This search goes through 10 crystals of space group P2/m one at a time, calculating the density with PBE in SIESTA, until one reaches 7.643 g/cm³ within 0.200 g/cm³.

Known values of the mean atomic mass for the candidates are as follows.

| candidate | mean atomic mass (u) |
|---|---|
| HfCrMo2 | 106 |
| TiV3O8 | 27 |
| AlAgPt2Mo12 | 105 |
| Zr4In5Co2 | 96 |
| CaLuAl4Ge4 | 61 |
| BaLuAl4Ge4 | 71 |
| Pb8TeSe6S | 143 |
| AgAu2Pt | 174 |
| AlCd2AgO4 | 53 |
| SrLuAl4Ge4 | 66 |

Among earlier results for crystals of space group P2/m, those with a higher mean atomic mass mostly have a higher density, which guides the choice here.

We began with AlCd2AgO4, which gives 7.059 g/cm³. Too low. A higher mean atomic mass should help, so SrLuAl4Ge4 (66 u) comes next, giving 4.995 g/cm³. The result for SrLuAl4Ge4 moved away from the target, against the rule of thumb, so the mean atomic mass is not all that counts. The search continues. Since the value falls short, we chose AlAgPt2Mo12, with a higher mean atomic mass of 105 u, and obtained 11.029 g/cm³. A linear estimate from the last two points suggests a mean atomic mass near 83 u. The closest remaining candidate is BaLuAl4Ge4, at 71 u, giving 5.146 g/cm³. Linearly, the target should lie at a mean atomic mass of about 85 u. The nearest remaining crystal is Zr4In5Co2 (96 u), which gives 7.716 g/cm³. This meets the target of 7.643 g/cm³, so it is the crystal in question.